The aim is to identify which of 13 crystals that contain barium has a band gap of 1.608 eV within 0.100 eV. Candidates are calculated one after another with PBE in FLEUR. The crystal structures used here had been relaxed beforehand with r2SCAN.

The mean atomic mass of each candidate is already known and is listed in the following table.

| candidate | structure | mean atomic mass (u) |
|---|---|---|
| Ba3HfTi2O9 | P-3m1 | 55.35 |
| BaAu2 | P6/mmm | 177.09 |
| BaO | rock salt | 76.66 |
| Ba2TiPbO6 | Fm-3m | 62.57 |
| BaHf2PbO6 | P4/mmm | 79.75 |
| BaH2 | fluorite | 46.45 |
| BaCu2S2 | I4/mmm | 65.71 |
| BaZrAl2O6 | I-42m | 37.85 |
| BaAgAs | P6_3/mmc | 106.71 |
| Ba2TiPbO6 | P4/mmm | 62.57 |
| BaGe3 | R-3m | 88.81 |
| BaAu2S2 | I4/mmm | 119.08 |
| BaSrCl2F2 | Imma | 55.64 |

In earlier results for crystals that contain barium, the band gap is mostly smaller when the mean atomic mass is higher. The selection of candidates is based on this.

1. For BaGe3, the first candidate, the calculated band gap is 0.000 eV.
2. A lower mean atomic mass is sought in the next candidate because the last result lies below the target. This leads to Ba3HfTi2O9, with 55.35 u, which gives 2.196 eV.
3. Drawing a straight line through the last two points, the target should sit near a mean atomic mass of 64.31 u. BaCu2S2 is nearest among those left, with 65.71 u, and comes out at 0.521 eV.
4. From the last two results, a linear estimate points to a mean atomic mass of roughly 58.99 u. Among those left, BaSrCl2F2 is closest with 55.64 u. It returns 5.650 eV.
5. The last result exceeds the target. A candidate with a higher mean atomic mass is therefore calculated: Ba2TiPbO6 (Fm-3m) (62.57 u), which yields 1.548 eV.

This is within the tolerance around the target of 1.608 eV, so this crystal is the one sought. The search is ended after five runs.